## Finding the biaxial strain in the (100) plane that gives Fe3Co2Ni (P4/mmm) a chosen mean nearest-neighbour distance

For Fe3Co2Ni (P4/mmm), the aim is a mean nearest-neighbour distance of 2.4762 Å, within 0.0005 Å. The biaxial strain in the (100) plane is varied, and each setting is calculated with MACE-MPA-0 in MACE. Calculations are available only at -1, -0.5, 0, +0.5 and +1 %.

At +0.5 %, the first calculation gives 2.4729 Å. Because stretching a crystal usually moves its atoms apart, the search can respond to a value that is too low in a definite way. It continues with +1 %. That run gives 2.4761 Å. This result is within the tolerance. No further run is needed.